Search among crystals of space group Amm2 that contain silicon for a target density

Goal: find among 13 crystals of space group Amm2 that contain silicon a crystal whose density is 9.547 g/cm³, within 0.300 g/cm³. Each candidate was calculated separately with PBEsol in GPAW.

The candidates and their already known mean atomic masses were as follows.

```
candidate,mean atomic mass (u)
Y2Re4SiGeC2,104.7
Si5GeSnC,43.0
MnWSi2,73.7
Si15Sn,33.7
NbSi,60.5
TaVSi4,57.4
Pd2Pt3RuSi3,109.3
ZrSi3Ge2C2,43.1
Si5GeC2,29.6
Zr2VRu3Si3,69.0
Si15Ge,30.9
Si5Ge2Sn,50.5
TiTaSi4,56.9
```

For crystals of space group Amm2 that contain silicon, earlier results indicated that the density is mostly higher where the mean atomic mass is higher. The choice was guided by this.

We started with ZrSi3Ge2C2, which gave 4.375 g/cm³. The result fell short of the target, so we went to MnWSi2, whose mean atomic mass of 73.7 u is higher. It gave 9.454 g/cm³. This was the crystal we were looking for, so the search ended after two runs.